# Selecting one of the crystals that contain lanthanum by its volume per atom

The task is to find, among 11 crystals that contain lanthanum, one with a volume per atom of 33.186 Å³ ± 0.800 Å³. Candidates are calculated one after another with MACE-MPA-0 in MACE 0.3.16.

As a guide, the mean atomic mass of each candidate, already known, is listed in the following table.

\begin{tabular}{lr}
\hline
candidate & mean atomic mass (u) \\
\hline
LaY3Al4O12 (Im-3m) & 35 \\
LaScInBiO6 (Pm) & 60 \\
LaMn2Ge2 (I4/mmm) & 79 \\
KLaZrTiO6 (I-4) & 41 \\
NaLaZr2O6 (Imm2) & 44 \\
La5AgPb3 (P6\_3/mcm) & 158 \\
La7Ni3 (P6\_3mc) & 115 \\
La2AlPtSi2 (Imm2) & 93 \\
LaAs (P6\_3/mmc) & 107 \\
La3InN (Pm-3m) & 109 \\
SrLaAlO4 (I4mm) & 45 \\
\hline
\end{tabular}

The choice of candidates is guided by a trend seen in earlier results for crystals that contain lanthanum: where the mean atomic mass is higher, the volume per atom is mostly larger as well.

The first candidate is KLaZrTiO6, with a volume per atom of 13.166 Å³.

Since the value is too low, the next crystal should have a higher mean atomic mass. The choice is La7Ni3, at 115 u, and it yields 28.579 Å³.

Because the last result falls short of the target, La5AgPb3 is taken next for its higher mean atomic mass of 158 u. Its result is 32.689 Å³.

The result matches the target of 33.186 Å³ within the tolerance, and this crystal is the one sought. The search ends after three runs.